### Adjusting share of Nb replaced by Ta to reach a chosen lattice parameter c in NbN (NiAs type)

Which share of Nb replaced by Ta brings the lattice parameter c of NbN (NiAs type) to 5.61 Å, within 0.01 Å? Calculations with HSE06, done in the unnamed code, settle this. Only the settings 0, 16.7, 50, 83.3 and 100 % can be computed.

Start at 50 %. The run gives 5.57 Å.

Below the target. One point gives no direction. Second run at 83.3 %: 5.59 Å.

The value moved toward the target but did not reach it. So the run at 100 % goes further. It gives 5.61 Å.

This is close enough. The search stops.